Search over strain along [0001] under uniaxial stress for a given density of Sc2AlIn2N5 (R3m)

The aim is to find the strain along [0001] under uniaxial stress at which the density of Sc2AlIn2N5 (R3m) reaches 6.278 g/cm³, within 0.004 g/cm³. This is determined from PBEsol calculations in VASP 6.6.1. Results can be obtained for -2.25, -1.5, -0.75 and 0 %, and for no setting in between or beyond.

The initial run is at 0 %. It gives 6.192 g/cm³. So far the result is too low. It is known that stretching a crystal usually lowers its density. This points to −1.5 % as the next setting, and it gives 6.248 g/cm³.

Fitting a straight line to the last two results puts the target near −2.30 %. The run is made at −2.25 %, the nearest available setting, giving 6.275 g/cm³. The result lies close enough to the target of 6.278 g/cm³, so no further run is needed.